### Which of the crystals of two elements meets a set elastic constant C11

Target: an elastic constant C11 of 56 GPa, within 10 GPa, from a pool of 14 crystals of two elements. Each run covers one candidate, using CHGNet 0.3.0 in the chgnet package.

For each candidate, the volume per atom from earlier calculations is as follows.

```
candidate           volume per atom (Å³)
TaN (WC type)                     10.915
CaNi5 (P6/mmm)                    13.612
CdSe (zinc blende)                29.872
AlN (rock salt)                    8.396
PbS (rock salt)                   27.155
MgZr3 (Cu3Au type)                22.560
MoO3 (P4/nmm)                     14.981
Ru3Mo (Cu3Au type)                14.390
Cu2O (Pn-3m)                      13.082
Mg3Sc (Cu3Au type)                23.086
NbN (rock salt)                   11.023
CuCl (wurtzite)                   19.702
ZnAg (CsCl type)                  16.145
NiF2 (rutile)                     11.539
```

Among crystals of two elements, a larger volume per atom has mostly gone with a lower elastic constant C11 in earlier results, and the search uses this as a guide.

We start with TaN, which gives 373 GPa. With the result too high, we turn to CdSe, which has a larger volume per atom (29.872 Å³). Result: 62 GPa. This crystal is the one sought, so the search ends after two runs.